Solving for the biaxial strain in its plane at which InSe (single layer) reaches a target minimum direct gap

At which biaxial strain in its plane does the minimum direct gap of InSe (single layer) come to 1.975 eV, within 0.030 eV? We answer this with PBEsol calculations in ABINIT 10.8.3. We can run the calculation at -1.5, -0.75, 0, +0.75 and +1.5 %, and at no other setting.

First run: at 0 %, the value is 1.718 eV.

The result falls short of the target. We need a second point to see the trend. At -1.5 %, the value is 1.995 eV.

This matches the target of 1.975 eV within the tolerance. The search ends after two runs.